### Finding a target effective hole mass among crystals that contain tellurium

Task: which of 9 crystals that contain tellurium has an effective hole mass of 0.43 mₑ, within 0.01 mₑ? We calculate the effective hole mass with SCAN in VASP, one candidate at a time. We already know the band gap of every candidate from earlier calculations:

<table>
<tr><th>candidate</th><th>structure</th><th>band gap (eV)</th></tr>
<tr><td>K2TeO3</td><td>P-3</td><td>3.8</td></tr>
<tr><td>Al2CuAgTe4</td><td>I-42m</td><td>0.9</td></tr>
<tr><td>NaMgCuTe2</td><td>P-4m2</td><td>1.4</td></tr>
<tr><td>Ca4TeS3</td><td>Pm-3m</td><td>2.5</td></tr>
<tr><td>GaInHgTe4</td><td>I-4</td><td>0.7</td></tr>
<tr><td>Ca2TeSe</td><td>P4/mmm</td><td>2.2</td></tr>
<tr><td>Mg2BeCd2HgTe6</td><td>Pm</td><td>1.4</td></tr>
<tr><td>CaTe</td><td>rock salt</td><td>1.9</td></tr>
<tr><td>Ca4Te3S</td><td>Pm-3m</td><td>2.1</td></tr>
</table>

For crystals that contain tellurium, earlier results show that a larger band gap mostly goes with a larger effective hole mass. We use this to pick the next candidate. The search begins with Al2CuAgTe4, which gives 0.25 mₑ. The result is too low, so we go to a larger band gap. The next candidate is NaMgCuTe2 (band gap 1.4 eV). We get 0.44 mₑ. This is the crystal we were looking for.